For In4SeSO4 (Pmmm), the aim is to find the biaxial strain in the (001) plane at which the volume per atom becomes 17.10 Å³, within 0.03 Å³. This was done with PET-MAD-S 1.6, using UPET 0.3.1. I should say that runs are possible at -1, 0, +1 and +2 % and at nothing in between.

The first run, at 0 %, gave 17.34 Å³. Up to now the value is too high. It is known that stretching a crystal usually gives it more volume. Following that, the search moves on to -1 %, where the result is 17.12 Å³. That meets the target within the tolerance, so there was no need to go further. In all, the search used two runs.